The pressure is sought at which Mg2SnO4 (spinel) has a lattice parameter a of 8.3641 Å, with a tolerance of 0.0080 Å. Calculations with PET-OMAD-S+D3(BJ) in UPET decide the question. Calculations are available only at the following settings: 0, 2.5, 5 and 10 GPa.

Run 1: at 0 GPa, result 8.5285 Å. Present result: too high. Relevant relation: pressure usually shortens the lattice parameters. Next setting: 2.5 GPa. Result at 2.5 GPa: 8.4825 Å. Assuming a straight line through the last two results, the target lies near 8.9 GPa. The run is made at the closest available setting, 10 GPa, and gives 8.3662 Å. The deviation from 8.3641 Å is within the tolerance. The search is complete after three runs.